### Zr4AlCdC2 (P-6m2): setting the mean nearest-neighbour distance by changing the biaxial strain in the (0001) plane

This search looks for the biaxial strain in the (0001) plane at which the mean nearest-neighbour distance of Zr4AlCdC2 (P-6m2) comes to 2.501 Å, within 0.001 Å. Each run uses PBE in VASP. Only the values -1.5, -0.75, 0, +0.75 and +1.5 % can be sampled in the calculations.

A first run at 0 % yields 2.507 Å. The value so far is too high. We know that stretching a crystal usually moves its atoms apart. The next run therefore used −0.75 %. It gave 2.500 Å. This is within the tolerance of the target. The search ends here.